To identify, among 10 crystals that contain indium, a crystal with a band gap of 2.13 eV to within 0.05 eV, HSEsol calculations in VASP 6.6.1 are carried out for one candidate after another. Before these calculations, the structures were relaxed using rev-vdW-DF2. The mean atomic mass is already known for every candidate and is listed in the following table.

```
candidate	mean atomic mass (u)
GaInSe2 (Cm)	86
InGe2SbTe5 (P3m1)	113
GaInS2 (Cm)	62
GaInSe2 (P3m1)	86
Ga4In4Se7S (Pm)	83
MgIn2Se4 (R-3m)	81
GaInSe2 (P4/ncc)	86
InGe2BiTe5 (P3m1)	123
In3GeSbSe7 (P3m1)	91
InGe2BiSe5 (P3m1)	96
```

The choice is guided by earlier results for crystals that contain indium, in which the band gap is mostly smaller where the mean atomic mass is higher. The first candidate is InGe2BiTe5, whose band gap comes out at 0.47 eV. This is too low, so a crystal with a lower mean atomic mass is taken next: Ga4In4Se7S, whose mean atomic mass is 83 u. It gives 1.17 eV. As the result falls short of the target, the next candidate should have a lower mean atomic mass. GaInS2, with 62 u, yields 2.15 eV. This is the crystal that was sought, and the search ends after three runs.